## Crystals that contain magnesium screened for a target minimum direct gap

The task is to find, among 11 crystals that contain magnesium, one whose minimum direct gap equals 1.89 eV within 0.10 eV. Calculations with LDA in SIESTA are done one candidate at a time. Each structure had first been relaxed with a different method, PBEsol.

Below, the candidates appear with their known mean atomic mass.

```
candidate	structure	mean atomic mass (u)
MgZn2CdO4	P3m1	41.4
MgTe	wurtzite	76.0
MgPb2Se2S	Cmc2_1	104.8
Mg2SeS	Pmmn	39.9
MgAlGaO4	Imma	26.4
MgTa2O6	Cmmm	53.6
Mg5TeS4	I-4m2	37.7
MgAl2C2	P-3m1	20.5
MgZnSe2	P3m1	61.9
Mg6Zn2Te7Se	Imm2	78.0
MgIn2S4	spinel	54.6
```

For crystals that contain magnesium, earlier results indicate that the mean atomic mass and the minimum direct gap tend to move in opposite directions. This informs which candidate to try. The starting candidate is MgIn2S4. The value obtained is 1.64 eV. The result lies below the target. We therefore turn to a crystal with a lower mean atomic mass: MgZn2CdO4, at 41.4 u. Its value is 0.44 eV. Against expectation, MgZn2CdO4 moved away from the target. The mean atomic mass is a useful guide, but not a complete one. We proceed. To bring the result up toward the target, we choose a lower mean atomic mass: MgAlGaO4 with 26.4 u, giving 3.90 eV. On a linear estimate, the target corresponds to a mean atomic mass of about 35.1 u. The nearest remaining candidate is Mg5TeS4, with a mean atomic mass of 37.7 u. It yields 1.89 eV. The result matches the target of 1.89 eV. This crystal is the one sought.